### How pressure controls the lattice parameter c of Nb2SiC (R-3m)

Calculations in VASP with r2SCAN are used here. They should find the pressure at which Nb2SiC (R-3m) reaches a lattice parameter c of 18.884 Å, within 0.030 Å. Each run must use one of the listed settings. These are 0, 5, 10 and 15 GPa.

The first run, at 0 GPa, gives 19.107 Å. Here the result is too high. It is known that pressure usually shortens the lattice parameters. Following this, we try 10 GPa. It yields 18.670 Å. Draw a straight line through the last two results. It hits the target at about 5.1 GPa. We run the nearest setting, 5 GPa, and get 18.867 Å. This is within the tolerance. The search ends.

All runs so far appear in the next table. They are given in the order in which they were made.

| pressure (GPa) | c (Å) |
|---|---|
| 0 | 19.107 |
| 10 | 18.670 |
| 5 | 18.867 |